To find the pressure that brings the mean nearest-neighbour distance of K2Se (antifluorite) to 3.07 Å within 0.01 Å, runs with PET-OMAD-S+D3(BJ) in UPET are made at several settings. Runs could be performed at 0, 1, 2 and 4 GPa and at no other settings.

The first run, at 0 GPa, gives 3.23 Å.

The value so far was too high. Since pressure usually brings the atoms closer together, the next run moved to 1 GPa, which gave 3.18 Å.

Drawing a straight line through the last two results puts the target near 3.2 GPa, so the next run is at 4 GPa, the closest setting available. It gives 3.07 Å.

Since this is within the tolerance of the target value, the search was complete after three runs.

The runs described above are collected in the table below, in the order in which they were carried out.

| pressure (GPa) | mean nearest-neighbour distance (Å) |
|---|---|
| 0 | 3.23 |
| 1 | 3.18 |
| 4 | 3.07 |